Searching films with (001) faces that contain molybdenum for a target density of states near the Fermi level

Which of these 11 films with (001) faces that contain molybdenum has a density of states near the Fermi level of 1.709 states/eV per atom, within 0.040 states/eV per atom? I calculate the density of states near the Fermi level one candidate at a time, with r2SCAN in VASP.

From previous calculations, the candidates have the following mean nearest-neighbour distances:

| candidate | crystal structure | film | mean nearest-neighbour distance (Å) |
|---|---|---|---|
| MoB(001) | Cmcm | 7.7 Å | 2.04 |
| Mo(001) | bcc | 11.0 Å | 2.67 |
| Ta2Mo5(001) | I4/mmm | 11.1 Å | 2.71 |
| NiRuMo(001) | C2/m | 12.0 Å | 2.52 |
| MoO2(001) | Fd-3m | 4.1 Å | 1.95 |
| Pt2Mo(001) | Immm | 4.1 Å | 2.76 |
| W3Mo2(001) | C2/m | 5.0 Å | 2.60 |
| Co2MoB4(001) | Immm | 18.5 Å | 1.93 |
| CrMoSi2(001) | P2_1 | 9.4 Å | 2.39 |
| IrMo(001) | Pmma | 19.2 Å | 2.71 |
| AlMoB(001) | Cmcm | 4.6 Å | 2.14 |

For films with (001) faces that contain molybdenum, I know from earlier results that the density of states near the Fermi level is mostly higher when the mean nearest-neighbour distance is larger. I pick candidates accordingly. AlMoB(001) comes first. It gives 0.610 states/eV per atom. Below target. The next choice is Pt2Mo(001), with a larger mean nearest-neighbour distance of 2.76 Å, giving 1.722 states/eV per atom. That matches 1.709 states/eV per atom, so the search ends here.